# Which of the crystals of four elements reaches the wanted effective electron mass

Which of 12 crystals of four elements has an effective electron mass of 0.583 mₑ, within 0.030 mₑ? The candidates were calculated one at a time with LDA in VASP 6.6.1 to answer this. Earlier calculations give the minimum direct gap of every candidate, and these values are collected in the following table.

| candidate | structure | minimum direct gap (eV) |
|---|---|---|
| Ca2TaBiO6 | I4/m | 2.3 |
| BeCdSeS | Pmm2 | 1.5 |
| GaInBN3 | P3m1 | 0.9 |
| GaInSeS | P-6m2 | 0.6 |
| Ga4Sb2PN | I-4 | 0.4 |
| CuBiSO | P4/nmm | 0.7 |
| TaNbIn2O8 | I-4m2 | 2.7 |
| Sr2ZrPbO6 | P4/mmm | 2.4 |
| KLaTi2O6 | P4/mmm | 2.0 |
| ZnAlBiS4 | I-4 | 1.8 |
| La2AlGaS6 | C2/m | 0.6 |
| MgZn3PbS5 | R3m | 1.1 |

Since earlier results for crystals of four elements mostly pair a larger minimum direct gap with a larger effective electron mass, candidates were chosen with this in mind.

1. Starting with TaNbIn2O8, the calculation yields 0.669 mₑ.
2. The value is too high, which points to a crystal with a smaller minimum direct gap, and Ca2TaBiO6, whose minimum direct gap is 2.3 eV, yields 0.672 mₑ.
3. With Ca2TaBiO6, the value moves away from the target rather than toward it, so the minimum direct gap cannot be the whole story. The search therefore continues. Being too high, the result leads to KLaTi2O6, a candidate with a smaller minimum direct gap of 2.0 eV. Its calculation gives 0.579 mₑ.

This is the crystal the search was looking for, so no further candidates were examined.